# The band gap of crystals of space group R3 and selection of a candidate with the target value

Which of 12 crystals of space group R3 has a band gap of 6.44 eV, within 0.20 eV, was determined by calculating the band gap of the candidates one by one with HSE06 in VASP. The structures used here were obtained from a preceding relaxation with PBEsol. For each candidate, the mean atomic mass is already known and is given in the table below.

```
candidate   mean atomic mass (u)
Mg2TiGeO6                  26.51
Mg2SiGeO6                  24.53
Sc3AlO6                    25.78
NaTiSnBiO6                 49.45
HfTiMn2O6                  43.22
Na2HfMoO6                  41.64
Sc3GaO6                    30.06
Co4SbAs3S4                 59.21
Sc3InO6                    34.57
ScAl3O6                    22.19
Cd2GeSnO6                  51.22
La5ScO9                    58.90
```

The choice of the next candidate was based on earlier results for crystals of space group R3, according to which a higher mean atomic mass is mostly accompanied by a smaller band gap.

1. The search was started with Mg2TiGeO6, giving 4.77 eV.
2. Since the value fell short of the target, ScAl3O6, with a lower mean atomic mass of 22.19 u, was calculated next, yielding 7.19 eV.
3. According to a linear estimate, the target corresponded to a mean atomic mass of about 23.53 u. The next candidate was Mg2SiGeO6 (24.53 u), which gave 6.53 eV.

Agreement within the tolerance was thereby obtained, and the search among the crystals was ended after three runs.